**Search over biaxial strain in the (001) plane for a target density of Mg6ZnCdO8 (P4/mmm)**

For Mg6ZnCdO8 (P4/mmm), the question was at which biaxial strain in the (001) plane its density would equal 4.49 g/cm³, within 0.01 g/cm³. It was answered with PBE calculations run in VASP. The calculations could be set up only at the following settings: -0.75, 0, +0.75 and +1.5 %.

The first run, at +1.5 %, gave 4.46 g/cm³.

The last value was too low. The next setting, +0.75 %, was taken from the side indicated by the fact that stretching a crystal usually lowers its density, and the run gave 4.50 g/cm³. That value was close enough to 4.49 g/cm³, and the search stopped there, having taken two runs.